The aim of this search is to find which of 13 crystals of space group Pmma has an effective electron mass of 0.456 mₑ, within 0.020 mₑ. The effective electron mass is calculated for one candidate at a time with r2SCAN in VASP.

Earlier calculations provide the band gap for every candidate, as set out in the following table.

| candidate | band gap (eV) |
|---|---|
| AlHgNO | 2.3 |
| ZrSiO4 | 4.6 |
| YZrNO2 | 1.3 |
| LuHfNO2 | 1.5 |
| SiGeO4 | 4.8 |
| AgHgSCl | 1.7 |
| LaYAl2O6 | 4.5 |
| AgHgSI | 1.6 |
| BaSrZr2O6 | 3.9 |
| Li2BiSbO4 | 0.7 |
| YHfNO2 | 1.3 |
| ZnCdSnO4 | 1.1 |
| Sr2SiGeO6 | 1.7 |

Within crystals of space group Pmma, earlier results suggest that the effective electron mass is mostly larger where the band gap is larger. The candidates are chosen with this in mind.

The first candidate is ZnCdSnO4, whose effective electron mass comes out as 0.202 mₑ. Because the result is too low, a candidate with a larger band gap followed, namely AlHgNO with 2.3 eV. The calculated value is 0.581 mₑ. The last result is too high, so a crystal with a smaller band gap was taken next: LuHfNO2, with a band gap of 1.5 eV. It gave 0.455 mₑ. This identifies the crystal sought, and no further candidates need to be examined.